PBEsol calculations in GPAW 26.7.0 are used to find the strain along [110] under uniaxial stress at which the volume per atom of Cs2SnPbCl6 (P4/m) equals 33.39 Å³ to within 0.03 Å³. Runs are available at -3, -2, -1 and 0 % and at no other settings.

We begin at 0 % and obtain 33.60 Å³.

The value obtained so far is too high. Since stretching a crystal usually gives it more volume, the next run uses -1 %, which gives 33.38 Å³.

The result is close enough to the target of 33.39 Å³, and no further runs are needed.

An interpolation between the runs suggests that the value would be exactly 33.39 Å³ at about -0.95 %.